## Finding the biaxial strain in the (0001) plane at which ZrNbN2 (P-6m2) has a desired volume per atom

The aim was to find the biaxial strain in the (0001) plane at which ZrNbN2 (P-6m2) attained a volume per atom of 10.95 Å³ within 0.05 Å³. Calculations were performed with PBE in the unnamed code. Only the settings -3, -1.5, 0, +1.5 and +3 % were available for the calculations.

The search began at +1.5 %, which gave 11.62 Å³. The result was too high, so the next setting was taken on the side indicated by the relation that stretching a crystal usually gives it more volume. -1.5 % was then calculated, giving 11.11 Å³. Drawing a straight line through the last two points gave an estimate of about -2.4 %. The nearest available setting was -3 %, which gave 10.86 Å³. Although the target of 10.95 Å³ lay between the results for the neighbouring settings -3 % and -1.5 %, neither was within the tolerance, and the search therefore found no suitable setting. The best result was 10.86 Å³, for -3 %. Interpolating linearly between the two gave an estimate of about -2.5 %.